This section seeks the pressure that brings the density of CdS (wurtzite) to 5.052 g/cm³, within 0.020 g/cm³. The calculations are done with Stillinger-Weber in LAMMPS. Within this work, runs are possible at 0, 1.5, 3, 4.5 and 6 GPa and at no other settings.

At 1.5 GPa, the first run yields 4.947 g/cm³. It is known that pressure raises the density. With the present value too low, the next run therefore uses 4.5 GPa, which yields 5.166 g/cm³. The last two runs, joined by a straight line, place the target at about 2.9 GPa. At 3 GPa, the nearest setting to that, the result is 5.058 g/cm³. The tolerance is satisfied at this point, which concludes the search.